Tuning the minimum direct gap of TiO2 (I4_1/amd) by biaxial strain in the (001) plane

At which biaxial strain in the (001) plane does the minimum direct gap of TiO2 (I4_1/amd) come to 2.44 eV, within 0.01 eV? We answer this with calculations using LDA in VASP. Runs are possible only at -1, 0, +1 and +2 %, and the search therefore stays within this set.

The first run, at +1 %, gives 2.30 eV. Too low. A single run gives no direction, so we add a run at 0 %, which yields 2.36 eV.

Drawing a straight line through the last two results, we expect the target at about −1.3 %. The run at −1 %, the nearest setting, yields 2.44 eV. The result meets the target of 2.44 eV within the tolerance, so the search stops here.